UPET 0.3.1 calculations with PET-OMat-S guide the search. The target is a density of 11.056 g/cm³ for NiIrGe2 (Pmn2_1), within 0.010 g/cm³. We vary the biaxial strain in the (001) plane. Our data set gives results at -2, -1, 0, +1 and +2 % only.

Run one uses 0 % and yields 10.932 g/cm³. Physics points the way here: stretching a crystal usually lowers its density. With the value too low, we pick −1 %. The result is 11.008 g/cm³.

Fit a straight line to the last two points. It predicts the target at about −1.6 %. At −2 %, the nearest setting, we obtain 11.052 g/cm³. This lies within the tolerance of the target, so the search ends.